**Volume per atom of Ga2In3P5 (I-4m2) as a function of share of Ga replaced by Al**

For Ga2In3P5 (I-4m2), we look for the share of Ga replaced by Al that gives a volume per atom of 23.49 Å³ within 0.01 Å³. The volume per atom is calculated with PBEsol, using CP2K 2026.2. Only the following settings can be used in a run: 0, 25, 50, 75 and 100 %.

Run 1 is at 75 % and gives 23.59 Å³. This is too high. One run does not show which direction to go, so a second run is made at 100 %. It gives 23.63 Å³. The direction was wrong, so the next setting is on the other side: 50 %. It gives 23.56 Å³.

The direction was right, but the step was too small. A run at 25 %, further in the same direction, gives 23.52 Å³. A linear estimate from the last two runs puts the target near 6 %. We use the closest available setting, 0 %. It gives 23.49 Å³. The run at 0 % gives 23.49 Å³ and meets the target. In total, five runs were made.